### Determination of the pressure that gives InCuAg2 (P3m1) a specified volume per atom

Calculations with PBEsol in GPAW are used to find the pressure at which the volume per atom of InCuAg2 (P3m1) comes to 16.511 Å³, to within 0.050 Å³. Calculations are available only at 0, 2, 4 and 6 GPa.

Starting at 0 GPa, the calculation gives 17.170 Å³.

The value obtained so far is too high. Since pressure lowers the volume per atom, the next setting is 2 GPa, which gives 16.819 Å³.

A straight line through the last two runs reaches the target at about 3.8 GPa. The nearest available setting lies at 4 GPa, where the result is 16.511 Å³.

This lies within the tolerance, and no further runs are required.